The volume per atom at which Au (fcc) reaches a target pressure

We ask at which volume per atom the pressure of Au (fcc) reaches 0.7 GPa, within 1.0 GPa. We answer this with SVWN5 calculations in VASP 6.6.1. Calculations are available only at 15.845, 16.181, 16.518, 16.855, 17.192 and 17.866 Å³.

The initial setting is 16.181 Å³. It yields 4.6 GPa. The result to date is too high. The next step follows from the fact that a smaller volume means a higher pressure. Setting 16.855 Å³ gives -3.5 GPa.

We draw a straight line through the last two results. It reaches the target at about 16.51 Å³. At 16.518 Å³, the nearest option, we obtain 0.3 GPa. With this result inside the tolerance, the search stops.